We now ask at which share of Zr replaced by Al the density of ZrRu (CsCl type) reaches 9.068 g/cm³, to within 0.070 g/cm³, and we answer this with calculations using PBE in SIESTA. The calculations, however, can be carried out only at 0, 33.3, 66.7 and 100 %, so any answer has to come from among these settings.

The search opens with a run at 66.7 %, which gives 8.265 g/cm³. Since the result is too low and one point does not reveal the direction, we try 33.3 % next and obtain 8.710 g/cm³. Fitting a straight line to the last two points, we expect the target at about 6 %, so the next run is at 0 %, the nearest available setting. It yields 9.100 g/cm³. This meets the target of 9.068 g/cm³ within the tolerance, which brings the search to an end.